Adjusting biaxial strain in the (111) plane to reach a target density for BaZrO3 (cubic perovskite)

This section determines the biaxial strain in the (111) plane for which the density of BaZrO3 (cubic perovskite) is 6.07 g/cm³ within 0.01 g/cm³. All runs use MACE-MPA-0 in MACE 0.3.16. Runs are available at -2, -1, 0, +1 and +2 % and at no intermediate or further settings.

Starting at 0 %, the calculated value is 5.96 g/cm³. It is known that stretching a crystal usually lowers its density. With the current value too low, this points to -2 % as the next setting. The run gave 6.10 g/cm³. Since the target is between the values at -2 % and 0 %, -1 % is chosen next. The result is 6.03 g/cm³. The target of 6.07 g/cm³ lies between the results for -2 % and -1 %, which are neighbouring settings, but neither result is within the tolerance. The closest is -2 %, with 6.10 g/cm³. A straight line between the two results reaches the target at about -1.6 %.